Screening crystals of space group P3m1 for a target mean nearest-neighbour distance

Among 9 crystals of space group P3m1, I look for one with a mean nearest-neighbour distance of 2.26 Å, within 0.02 Å, calculating one candidate at a time with PET-MAD-S 1.6 in UPET.

I start from the known mean atomic mass of the candidates, listed here.

| candidate | mean atomic mass (u) |
|---|---|
| ZrCuN2 | 45.7 |
| Cd2HgTeS2 | 102.9 |
| ZrHfN2 | 74.4 |
| MgBeSe2 | 47.8 |
| GaInSb2 | 107.0 |
| Ti2TaSi3C6 | 36.1 |
| TaNbAs2 | 105.9 |
| Ga5InP6 | 54.1 |
| TiWCN | 64.4 |

I let earlier results for crystals of space group P3m1 guide the choice. In those, the mean nearest-neighbour distance is mostly larger where the mean atomic mass is higher.

First comes Ti2TaSi3C6. Its mean nearest-neighbour distance is 1.95 Å. Too low, so I move to a higher mean atomic mass. TiWCN has 64.4 u and comes out at 2.15 Å. A linear estimate places the target at a mean atomic mass near 80.0 u. Among the remaining crystals, ZrHfN2 with 74.4 u is closest. It gives 2.27 Å. ZrHfN2 meets the target with 2.27 Å, after three runs.